This search asks which of 15 crystals of three elements has a mean nearest-neighbour distance of 1.8936 Å to within 0.0300 Å. Candidates are calculated one by one with MACE-MPA-0, using MACE 0.3.16.

Each candidate's mean atomic mass is available in advance, as listed below.

| candidate | mean atomic mass (u) |
|---|---|
| CoIrMo2 (P3m1) | 110.8 |
| Al4CuPt3 (R3) | 94.6 |
| TaZn2N3 (Cmc2_1) | 59.0 |
| TaCr5N6 (P-6m2) | 43.7 |
| Al2CoAg (P3m1) | 55.2 |
| B4As3P (P-43m) | 37.4 |
| Co2Ni3Si10 (Immm) | 38.3 |
| Si7GeC8 (P3m1) | 22.8 |
| InCuTe2 (R3m) | 108.4 |
| IrRuO4 (P2_1/c) | 59.5 |
| NbBiSe4 (Cmmm) | 103.0 |
| PbPN3 (Amm2) | 56.0 |
| MnCr2S4 (spinel) | 41.0 |
| TaGaC2 (R3m) | 68.7 |
| ZnGa4Ni (C2/m) | 67.2 |

The choice is guided by a trend seen in earlier results for crystals of three elements: a higher mean atomic mass mostly means a larger mean nearest-neighbour distance.

The first candidate is Al2CoAg, and its mean nearest-neighbour distance comes out as 2.6124 Å.

Since the value is too high, we move to Si7GeC8, which has a lower mean atomic mass (22.8 u). The result is 1.9077 Å.

This is the crystal we were after, which ends the search after two runs.